### Screening crystals of four elements by effective hole mass

Among 13 crystals of four elements, we look for one with an effective hole mass of 0.32 mₑ, to within 0.04 mₑ. Candidates are calculated one after another with r2SCAN in the unnamed plane-wave code.

Previous calculations supply the band gap for all candidates. They are collected in the following table.

```
candidate,structure,band gap (eV)
Zr2TiSiO8,Cmm2,2.60
Mg3Cd3SeS5,P3m1,1.74
ZnAg2SiS4,Pmn2_1,1.85
Al3In2As3P2,R3m,1.28
BaCaTi2O6,Amm2,2.59
Ga2BSbAs2,P3m1,1.00
BeCd5Te4Se2,P3m1,0.72
MnGaInTe4,I-4,0.93
Mg2Zn2HgSe5,I-4m2,1.41
Al6SbAs3P2,Cm,1.80
Cd6TeSe3S2,P2,0.53
YSc3Al2N6,C2,0.92
LiTa2AgS6,R3,1.00
```

Guide for the search: in earlier results for crystals of four elements, a larger band gap mostly came with a larger effective hole mass.

The calculation for YSc3Al2N6, the first candidate, gives 0.42 mₑ. Too high, so we move to a smaller band gap. For BeCd5Te4Se2, with 0.72 eV, the result is 0.31 mₑ. This crystal is the one sought, and the search ends.